Calculations with DD-r2SCANH in the unnamed plane-wave code are used to identify which of 9 crystals of two elements reaches a minimum direct gap of 2.73 eV, within 0.50 eV. The candidates are treated one at a time. Relaxation of the crystal structures preceded these calculations and was carried out with HSE06+D3. The candidates are listed below together with their mean atomic mass, which is known beforehand.

```
candidate,structure,mean atomic mass (u)
CO2,rutile,14.67
CS2,P4_2/mnm,25.38
Se2C,P4_2/mnm,56.65
Te2C,P4_2/mnm,89.07
PtS2,CdI2 type,86.40
CF4,C2/c,17.60
SiF4,C2/c,20.82
CO2,P4_2/mnm,14.67
C11F7,C2/m,14.73
```

The choice of candidates is guided by a trend seen in earlier results for crystals of two elements, in which a higher mean atomic mass is mostly accompanied by a smaller minimum direct gap. Beginning with C11F7, the minimum direct gap is found to be 4.27 eV. With the value above the target, SiF4 is chosen for its higher mean atomic mass of 20.82 u. Its result is 15.49 eV. Here the rule of thumb fails: SiF4 moves the result away from the target, showing that the mean atomic mass does not tell the whole story. The search carries on. With the value above the target, Te2C is chosen for its higher mean atomic mass of 89.07 u. Its result is 2.98 eV. That matches the target of 2.73 eV, so this crystal is the one being looked for.